Locating a target bulk modulus among crystals that contain gallium

Which of 11 crystals that contain gallium has a bulk modulus of 74 GPa, within 7 GPa? The bulk modulus is calculated with SevenNet-0 in SevenNet 0.13.0 for one candidate at a time. Earlier calculations give the volume per atom of each candidate, as listed below.

\begin{tabular}{lrr}
\hline
candidate & structure & volume per atom (Å³) \\
\hline
GaInSe3 & P6\_3/mmc & 25.807 \\
Al5Ga3SbP7 & Cm & 21.722 \\
Ba2LiGaO4 & P4/mmm & 16.505 \\
Ga2Cd3O6 & R3m & 13.831 \\
GaInAsP & I2\_12\_12\_1 & 24.766 \\
Al2Ga3InAs4N2 & Cm & 19.536 \\
Al3GaSe6 & Cm & 22.887 \\
GaNiPt6 & P4/mmm & 14.953 \\
Sc2AlGaN4 & P2/m & 10.410 \\
MgZnGa4O8 & F-43m & 10.804 \\
Li3AlGa2S6 & C2/m & 16.586 \\
\hline
\end{tabular}

Among crystals that contain gallium, a larger volume per atom has mostly gone together with a lower bulk modulus in earlier results, and the choice of candidates follows this trend.

First, GaNiPt6 is calculated. Its bulk modulus comes out as 227 GPa. The result is too high. The next candidate therefore has a larger volume per atom: GaInSe3, at 25.807 Å³, which gives 54 GPa. A linear estimate from the last two results places the target near a volume per atom of 24.552 Å³. The closest remaining candidate is GaInAsP, at 24.766 Å³, which yields 59 GPa. A straight line through the last two results puts the target at a volume per atom of about 21.643 Å³. Among the crystals left, Al5Ga3SbP7 comes nearest, with 21.722 Å³, and it gives 76 GPa. This crystal is therefore the one sought, and the search ends.